For Ag (fcc), the volume per atom depends on the pressure. The aim is to find the setting that gives 16.23 Å³ within a tolerance of 0.03 Å³, and AM05 calculations in VASP are used for this. It is assumed that runs are possible at 0, 1.5, 3 and 4.5 GPa and at no other settings.

At 0 GPa, the calculation yields 16.64 Å³.
It is known that pressure lowers the volume per atom. With the current value too high, the setting is therefore moved to 1.5 GPa, and 16.43 Å³ is obtained.
From a linear estimate based on the last two results, the target should be reached near 2.9 GPa. The run is therefore made at 3 GPa, the closest setting available, and 16.24 Å³ is obtained.
This value is accepted, as it lies within the tolerance of the target.